Which of 9 crystals of two elements has a band gap of 3.52 eV, within 0.20 eV? The band gap is calculated for one candidate at a time with HSEsol in VASP 6.6.1. The geometries come from a prior relaxation with PBEsol.

The candidates and their known mean atomic masses:

```
candidate  structure  mean atomic mass (u)
BaO        rock salt                 76.66
FeSe       NiAs type                 67.41
HgTe          P3_221                164.09
AgBr        wurtzite                 93.89
HfO2        P4_2/nmc                 70.16
MgO        rock salt                 20.15
Ag2Te         P2_1/c                114.45
BaH2            Pnma                 46.45
GeO2          P3_221                 34.88
```

Earlier results for crystals of two elements show that those with a higher mean atomic mass mostly have a smaller band gap. This guides the choice.

Ag2Te is calculated first and gives 0.00 eV. The result lies below the target. A crystal with a lower mean atomic mass comes next, BaH2 (46.45 u), and gives 3.50 eV. That matches the target of 3.52 eV, and the search among the crystals stops here.